For BeSe (zinc blende), the share of Se replaced by S was sought at which the lattice parameter a equalled 5.08 Å to within 0.02 Å. The runs used PBEsol in VASP. Only the settings 0, 37.5, 50, 87.5 and 100 % were available for the runs.

The search began at 87.5 %, which gave 4.88 Å. As the value fell short of the target and one run could not show the direction, a second run was made at 50 %. It returned 4.99 Å. The last two runs, joined by a straight line, pointed to about 19 %. At 37.5 %, the closest available setting, the result was 5.02 Å. From the last two runs, a linear estimate placed the target near 12 %. The nearest available setting, 0 %, gave 5.13 Å. The workflow stopped without success. Neither 0 % nor 37.5 %, adjacent among the available settings, gave a result within the tolerance, although the target of 5.08 Å lay between them. 0 % was the closer, giving 5.13 Å. A linear estimate put the matching setting at about 17 %.